We want to find the pressure at which BaSrZrHfO6 (Pmmm) has a band gap of 3.471 eV, to within 0.005 eV, using PBEsol in the unnamed code. The settings open to us are 0, 2.5, 5, 7.5 and 10 GPa, and no runs are possible in between.

The search begins at 0 GPa, where the value is 3.407 eV. Since the extreme setting we began with gave a value that was too low, the search could only proceed in one direction. Running 2.5 GPa next gave 3.436 eV. A linear estimate based on the last two runs suggests about 5.5 GPa, so the next run is at 5 GPa, which comes out at 3.462 eV. The direction is right but the step was too small. Going further to 7.5 GPa gives 3.485 eV. The target of 3.471 eV lies between the results for 5 GPa and 7.5 GPa, two neighbouring settings, and neither is close enough to count. The search therefore ends with 5 GPa as the closest setting, at 3.462 eV. Linear interpolation between the two results suggests the target would be reached at about 6.0 GPa.